### Finding the biaxial strain in the (0001) plane that gives Ti2TeS3 (P3m1) a chosen strain normal to the plane

The strain normal to the plane of Ti2TeS3 (P3m1) is to be brought to 0.447 %, within 0.100 %, by a suitable choice of biaxial strain in the (0001) plane. The calculations use PBE+D3(BJ) in VASP. The choice is limited to -2, -1, +1 and +2 %, since these are the only settings at which runs can be made.

Starting at +1 %, the calculation gives −0.446 %. Here the value is too low, and a crystal that is stretched in a plane usually gets thinner across it. This points to −2 % as the next setting, which yields 0.769 %.

Following a straight line through the last two runs, the target lies near −1.2 %. The next run uses −1 %, the nearest setting, and gives 0.390 %. The result lies within the tolerance, and the search stops here.